**Defect formation energy across nickel vacancies and the search for a target value**

Using PBEsol in VASP, the defect formation energy of 11 nickel vacancies is calculated one at a time until one comes to 0.41 eV, within 0.07 eV. For reference, these are the maximum shifts of a host atom of the candidates, known from earlier calculations:

| candidate | crystal structure | defect | max. shift of a host atom (Å) |
|---|---|---|---|
| ScNi2 | cubic Laves | Ni vacancy, cell of 23 atoms | 0.02 |
| TaNi5 | F-43m | Ni vacancy (16-fold site), cell of 23 atoms | 0.02 |
| LuNi2Si2 | I4/mmm | Ni vacancy, −1% biaxial strain in the (001) plane, cell of 24 atoms | 0.20 |
| ZnNi2Cu | Heusler | Ni vacancy, cell of 31 atoms | 0.11 |
| MgNiH2 | P4/mmm | Ni vacancy, +1% biaxial strain in the (001) plane, cell of 31 atoms | 0.16 |
| MnNi2Si | Heusler | Ni vacancy, cell of 31 atoms | 0.22 |
| NiO | rock salt | Ni vacancy, cell of 31 atoms | 0.18 |
| NiS | P4_2/mmc | Ni vacancy, cell of 31 atoms | 0.16 |
| TiNiGe | Pnma | Ni vacancy, cell of 23 atoms | 0.16 |
| AlNi3 | Cu3Au type | Ni vacancy, cell of 31 atoms | 0.06 |
| ScNiSb | half-Heusler | Ni vacancy, cell of 23 atoms | 0.11 |

Earlier results for nickel vacancies show that those with a larger maximum shift of a host atom mostly have a lower defect formation energy, so I used that to guide the choice.

Starting with the Ni vacancy in TaNi5, the result was 2.17 eV. Since the result is above the target, I moved to a larger maximum shift of a host atom and took the Ni vacancy in ZnNi2Cu (0.11 Å), which gave 0.96 eV. Too high, so the search moved to a larger maximum shift of a host atom. The next candidate, the Ni vacancy in MgNiH2 with 0.16 Å, gave 0.43 eV. That matches the target of 0.41 eV within the tolerance, so this is the crystal I was looking for. It took three runs to find it.